# Crystals of two elements and the search for a wanted mean nearest-neighbour distance

Among 15 crystals of two elements, we seek a mean nearest-neighbour distance of 2.736 Å, allowing a deviation of 0.030 Å. Calculations with r2SCAN in VASP proceed one candidate at a time.

The following table lists the mean atomic mass of each candidate, which is known beforehand.

| candidate | structure | mean atomic mass (u) |
|---|---|---|
| FePt | P4/mmm | 125.46 |
| Ge3Pb | P3m1 | 106.27 |
| Si7C | P3m1 | 26.08 |
| Si5Sn | Imm2 | 43.19 |
| MgAu | P4/nmm | 110.64 |
| TiCd | CsCl type | 80.14 |
| LaZn | CsCl type | 102.14 |
| WP2 | Cmc2_1 | 81.93 |
| W3Mo2 | Fmmm | 148.68 |
| Si11Ge | P3m1 | 31.80 |
| TaCo | CsCl type | 119.94 |
| CoNi3 | R-3m | 58.75 |
| Na2Se3 | Cmc2_1 | 56.58 |
| CaZn5 | P6/mmm | 61.16 |
| WN2 | P6_3/mmc | 70.62 |

The choice of candidates draws on earlier results for crystals of two elements: within this group, a larger mean nearest-neighbour distance mostly accompanies a higher mean atomic mass. We take Si7C first and obtain a mean nearest-neighbour distance of 2.183 Å. Since the result falls short of the target, the next candidate has a higher mean atomic mass. We take WP2 (81.93 u) and find 2.263 Å. Too low a value calls for a higher mean atomic mass. With 125.46 u, FePt fits, and its calculation yields 2.685 Å. This result is too low, so we turn to a crystal with a higher mean atomic mass: W3Mo2, whose mean atomic mass is 148.68 u. It gives 2.736 Å. This is the crystal the search looks for, and the search ends after four runs.